A wanted density of states near the Fermi level sought among crystals that contain silver

Which of 12 crystals that contain silver has a density of states near the Fermi level of 0.318 states/eV per atom, within 0.020 states/eV per atom, is determined with PBE+D3(BJ) in VASP, the density of states near the Fermi level being calculated for one candidate at a time. Structures relaxed previously with PBE were used for these calculations.

Values of the mean atomic mass are known for all candidates and are summarised below.

```
candidate,mean atomic mass (u)
AgSiF6 (P-1),31
Al2CuAg2 (C2/m),67
K2AgF4 (C2/m),37
InAgAu3 (P3m1),163
AgSnF6 (P-1),43
AlCuAg (I4mm),66
Al3Ag (C2/m),47
AlAg6Bi (Pmm2),110
AlAg (WC type),67
AgGeF6 (P-1),37
CsAgF3 (I4/mcm),60
CuAgS2 (P2_1/c),59
```

For crystals that contain silver, a higher mean atomic mass has mostly been found together with a lower density of states near the Fermi level. The next candidate is chosen on this basis.

1. The first candidate is AlCuAg, for which a density of states near the Fermi level of 0.231 states/eV per atom is obtained.
2. As the value is too low, Al3Ag is calculated next, its mean atomic mass being lower at 47 u. The result is 0.315 states/eV per atom.

This crystal is therefore the one sought, and the search is ended.